Search over share of Bi replaced by Sb for Li2AgBi (F-43m): the volume per atom should come to 18.5 Å³ within 0.1 Å³. Calculations: MACE-MPA-0, MACE 0.3.16. Calculations can be done at 0, 25, 50, 75 and 100 % only.

Run 1 at 100 % yields 18.1 Å³.

First run at an extreme setting: the value is too low. All remaining settings lie on one side of it. Next is 75 %, with a result of 18.5 Å³.

This meets the target within the tolerance, and no further runs are needed.